At which biaxial strain in the (010) plane does the mean nearest-neighbour distance of ZnCd2C3N6 (C2/m) come to 1.5004 Å, within 0.0005 Å? Calculations with PBEsol, run in GPAW 26.7.0, are used to settle this. Runs are possible only at the following settings: -1, 0, +1 and +2 %.

The search begins at 0 %, where the calculation gives 1.4969 Å.

The value obtained so far is too low. Because stretching a crystal usually moves its atoms apart, the search moves to +2 %, which gives 1.5003 Å.

The result is within the tolerance, so the workflow accepts it and stops the search.